Finding the right share of V replaced by Nb for a chosen density of states near the Fermi level in V (bcc)

The goal is a density of states near the Fermi level of 1.572 states/eV per atom for V (bcc), give or take 0.006 states/eV per atom. The question is what share of V replaced by Nb gets there. We use PBEsol calculations in FLEUR to find out. Runs were possible at a fixed set of settings only. These were 0, 25, 50, 75 and 100 %.

We start at 50 %. The result is 1.542 states/eV per atom. That is too low. One run does not show which way to go, so we try 75 %. It gives 1.433 states/eV per atom. The step took us further from the target. So we turn around and try 25 %. It yields 1.556 states/eV per atom. That step went the right way but not far enough. So we go on to 0 %. It gives 1.570 states/eV per atom. That is within the tolerance, and the search ends.

The table below lists every run described above, in the order they were made.

| share replaced (%) | DOS within 0.4 eV of the Fermi level (states/eV per atom) |
|---|---|
| 50 | 1.542 |
| 75 | 1.433 |
| 25 | 1.556 |
| 0 | 1.570 |